A target density for Ni2PdPtSi4 (Pm): search over the share of Si replaced by Ge

For Ni2PdPtSi4 (Pm), a density of 8.95 g/cm³ is wanted, within 0.08 g/cm³. The share of Si replaced by Ge that gives it is found from PET-OMat-S calculations in UPET 0.3.1. Only the settings 0, 25, 50, 75 and 100 % are available for runs.

The first run is made at 75 %. It gives 9.31 g/cm³. Too high a value is obtained. One run does not show the direction. A second run is therefore made at 25 %, with 8.53 g/cm³. The last two runs are joined by a straight line. It meets the target at about 52 %. At 50 %, the nearest setting, 8.90 g/cm³ is found. The result is close enough to 8.95 g/cm³, and the search is complete.

A summary of every run is given in the following table, in the order of calculation.

```
share replaced (%)	density (g/cm³)
75	9.31
25	8.53
50	8.90
```